The aim here is to find the pressure at which YScAl2O6 (R32) has a mean nearest-neighbour distance of 1.926 Å, give or take 0.001 Å, using calculations with PBEsol in VASP. The calculations can only be run at a fixed set of settings, however: 0, 1.5, 3, 4.5 and 6 GPa.

At 0 GPa, the starting point, the result is 1.931 Å. At this point the value is too high. It is well established that pressure usually brings the atoms closer together, so 1.5 GPa is the sensible next step. It gives 1.926 Å. This falls within the tolerance of the target, and the search ends after two runs.